# Selecting from crystals of three elements by minimum direct gap

We calculate the minimum direct gap of 17 crystals of three elements one after another, with GLLB-SC in GPAW 26.7.0, until one lands within 0.200 eV of 0.883 eV. The crystal structures come from an earlier relaxation with PBE+D3(BJ).

The mean atomic mass of every candidate is already known:

| candidate | mean atomic mass (u) |
|---|---|
| HfSnSe4 (P-3m1) | 102 |
| Mo3SeS5 (Cm) | 59 |
| ZnCd2Cl6 (P-3m1) | 56 |
| W2TeSe3 (C2/m) | 122 |
| Bi4TeSe5 (C2/m) | 136 |
| Pt2SnS6 (P-3m1) | 78 |
| Zr2Hf3S10 (C2/m) | 69 |
| WTeS (C2/m) | 114 |
| BeBrCl (Pbam) | 41 |
| TaVSe5 (Pm) | 90 |
| NbSe2Br2 (P-1) | 82 |
| Ga2TeSe (P-6m2) | 87 |
| Mo3Se2S4 (P1) | 64 |
| W2SeS3 (Cm) | 90 |
| Mo2SeS3 (P-3m1) | 61 |
| ZrHf3S8 (P2/m) | 74 |
| W2Se3S (P2_1/m) | 106 |

The choice follows a trend seen in earlier results for crystals of three elements. Those with a higher mean atomic mass mostly have a smaller minimum direct gap.

1. For Mo3SeS5, the first candidate, the calculation gives 1.772 eV.
2. The value is too high. Next comes Zr2Hf3S10, with a higher mean atomic mass of 69 u, and it gives 1.863 eV.
3. The result for Zr2Hf3S10 breaks the expected trend and moves away from the target, so more than the mean atomic mass counts. Since the value is too high, we choose NbSe2Br2, whose mean atomic mass is higher at 82 u. Its result is 1.689 eV.
4. That is too high, so the next candidate has a higher mean atomic mass: TaVSe5, at 90 u. It gives 0.766 eV.

This crystal is the one the search looks for, and the search ends after four runs.